We searched 11 crystals of space group P6_3/mmc for one with a density of 21.8 g/cm³, within 0.3 g/cm³, computing the density of each candidate in turn with LDA in the unnamed code. Below, each candidate is shown with its known mean atomic mass.

| candidate | mean atomic mass (u) |
|---|---|
| Ti3AlC2 | 32.43 |
| MoS2 | 53.36 |
| Zr | 91.22 |
| Ru | 101.07 |
| MoTe2 | 117.05 |
| Co | 58.93 |
| Re | 186.21 |
| MoSe2 | 84.63 |
| AlCu3 | 54.41 |
| Fe | 55.84 |
| Cu | 63.55 |

Earlier results for crystals of space group P6_3/mmc show that those with a higher mean atomic mass mostly have a higher density, which guides the choice among these candidates.

1. A first calculation for Fe yields a density of 9.7 g/cm³.
2. The result is under the target, so the next choice was Re, with its higher mean atomic mass of 186.21 u. It gives 21.6 g/cm³.

That is close enough to the target, 21.8 g/cm³, and the search ends with this crystal after two runs.